**Biaxial strain in the (001) plane required for a chosen band gap in GePbSeS (Pm)**

At what biaxial strain in the (001) plane does the band gap of GePbSeS (Pm) reach 0.34 eV, within 0.02 eV? We answer this with rev-vdW-DF2 calculations in Quantum ESPRESSO. The settings open to us are limited to -2.4, -1.2, 0, +1.2 and +2.4 %.

The first run, at -1.2 %, gives 0.56 eV. Too high, but a single run gives no direction, so we added a run at +1.2 %. It gives 0.71 eV. That step went the wrong way, so we tried -2.4 %, on the other side, which gives 0.35 eV. That is within the tolerance of the target, so the search stops here.